Goal for ZrSe2 (CdI2 type): find the biaxial strain in the (0001) plane at which its strain normal to the plane reaches −0.31 %, within 0.05 %. We calculate this with PBE+D3(BJ) in GPAW. The available settings are limited to -1.5, -0.75, +0.75 and +1.5 %, and the answer must be sought among these.

At −1.5 % the first run comes out at 0.46 %. −0.75 % is the next setting to try, since the current value is too high and a crystal that is stretched in a plane usually gets thinner across it. It comes out at 0.22 %.

From a straight line through the two latest results, the target should be near +0.91 %. At +0.75 %, the closest option, the result is −0.28 %. Close enough to −0.31 %, so we're done.